This section looks for a crystal among 16 crystals that contain titanium whose formation energy is -1.14 eV/atom, within 0.09 eV/atom. Candidates are calculated one after another with MACE-MPA-0+D3(BJ) in MACE. Each candidate's volume per atom comes from earlier calculations and is shown in the following table.

```
candidate      structure  volume per atom (Å³)
Ba3Ti2SnO9          Amm2                13.546
BaHfTiSnO6         F-43m                13.386
BaSc2TiO6           Imm2                12.920
Ce2TiO6            P-3m1                11.991
Ti2Pt2SiGe           R3m                17.027
BaSrZrTiO6         F-43m                13.594
ZrTiPb2O6            R3m                13.716
Zr3Hf4TiS16        P-3m1                21.515
Mg2ZrHfTi2O10         Cm                12.533
Zr2HfTiSO7            C2                14.880
Zr2TiSnPb4O12       I4mm                14.107
Zr2TiSnO8          I-42m                11.204
KTi2BiO6           I-42m                11.730
HfTiI8                C2                38.481
SrTiO3            P4/mbm                12.036
HfTiPb2O6           P4mm                13.612
```

For crystals that contain titanium, earlier results suggest that the formation energy is mostly higher where the volume per atom is larger. Candidates are chosen with this in mind.

Starting with Ce2TiO6, the calculation gives -3.39 eV/atom. With the result too low, HfTiI8 follows, having a larger volume per atom of 38.481 Å³. It gives -1.19 eV/atom. The search ends here, since this crystal meets the target of -1.14 eV/atom.